Search among crystals of space group R3m for a specified effective electron mass

The question addressed here is which of 8 crystals of space group R3m reaches an effective electron mass of 0.237 mₑ, with a tolerance of 0.005 mₑ. It is answered by calculating the effective electron mass with PBE+D3 in GPAW 26.7.0, candidate by candidate.

Earlier calculations provide the band gap for every candidate, as given in the following table.

| candidate | band gap (eV) |
|---|---|
| KBrO3 | 3.6 |
| Zn2TeS | 0.4 |
| CsGeBr3 | 1.0 |
| MgGa3InCdO8 | 1.8 |
| GaInSeS | 0.7 |
| ZnSiN2 | 0.7 |
| Mg2TeS | 1.5 |
| GaSe | 0.7 |

The search is guided by earlier results for crystals of space group R3m: in these, a larger band gap is mostly accompanied by a larger effective electron mass.

For the first candidate, GaInSeS, the calculation yields 0.121 mₑ.

With the value too low, Mg2TeS is chosen next for its larger band gap of 1.5 eV. The calculation returns 0.236 mₑ.

With this result inside the tolerance, the crystal sought has been found after two runs.